This search runs through 11 indium vacancies one by one. It stops at a defect formation energy of 8.28 eV, within 0.30 eV. All calculations use MACE-MPA-0+D3(BJ) in MACE 0.3.16.

Known values of the outward shift of the neighbours, from earlier calculations, are as follows:

```
candidate    crystal structure                                                defect  mean outward shift of neighbours (Å)
Ga2In2TeSe3               P3m1  In vacancy (next to 1 Ga and 3 Te), cell of 31 atoms                                −0.183
Al3In2Sb3P2                R3m            In vacancy (next to 4 P), cell of 29 atoms                                −0.127
In4Se3S                   P3m1            In vacancy (site 2 of 4), cell of 31 atoms                                −0.772
Ga3InSe4                P2_1/m                          In vacancy, cell of 31 atoms                                −0.426
In2O3                     R-3c                          In vacancy, cell of 29 atoms                                 0.177
GaIn3Se3S                 P3m1  In vacancy (next to 1 In and 3 Se), cell of 31 atoms                                −0.769
AlInO3                P6_3/mmc                          In vacancy, cell of 29 atoms                                 0.188
GaIn3Te2Se2               P3m1            In vacancy (site 3 of 3), cell of 31 atoms                                −0.729
InCuO2                P6_3/mmc                          In vacancy, cell of 31 atoms                                 0.151
In5Sb2P3                    Cm            In vacancy (site 4 of 5), cell of 29 atoms                                −0.331
Al2GaInO6                   R3                          In vacancy, cell of 39 atoms                                 0.057
```

Among indium vacancies, a larger outward shift of the neighbours mostly goes with a higher defect formation energy. Earlier results show this. The choice of candidate follows it.

The search starts with the In vacancy in In4Se3S. The result is 2.11 eV. That is too low. The next candidate has a larger outward shift of the neighbours: the In vacancy in In2O3, at 0.177 Å. It gives 3.75 eV. The result falls short of the target. So the search moves to a larger outward shift of the neighbours, picking the In vacancy in AlInO3 (0.188 Å). The result is 8.08 eV. This is the crystal that was looked for. The search took three runs.